The goal is to find the strain along [001] under uniaxial stress at which the mean nearest-neighbour distance for PdPtSe4 (P2_1/c) comes to 2.4552 Å, within 0.0010 Å. I ran rev-vdW-DF2 calculations in VASP at several settings. For reference, the setup only allows runs at -2, -1, 0, +1 and +2 %.

First run: +2 %, giving 2.4573 Å. The current value is too high, and stretching a crystal usually moves its atoms apart. That makes +1 % the sensible next step. It gave 2.4547 Å. That sits within the tolerance of the target, so no further runs are needed. Total: two runs. Interpolated between the runs, the setting for exactly 2.4552 Å is about +1.19 %.